Determination of the pressure required for a target mean nearest-neighbour distance in MgBe2N2 (P-3m1)

For MgBe2N2 (P-3m1), the pressure required to bring the mean nearest-neighbour distance to 1.844 Å, within 0.001 Å, was established by a series of PET-MAD-S 1.6 calculations with UPET. The available settings are restricted to 0, 1.5, 3 and 4.5 GPa.

A first run at 0 GPa gave 1.850 Å. The value obtained so far was too high. Since pressure usually brings the atoms closer together, the search moved to 3 GPa, which gave 1.839 Å. The target is reached at about 1.6 GPa according to a straight line through the last two results. At 1.5 GPa, the closest available setting, 1.844 Å was found. With this value, the target is reproduced within the tolerance, and the search was terminated.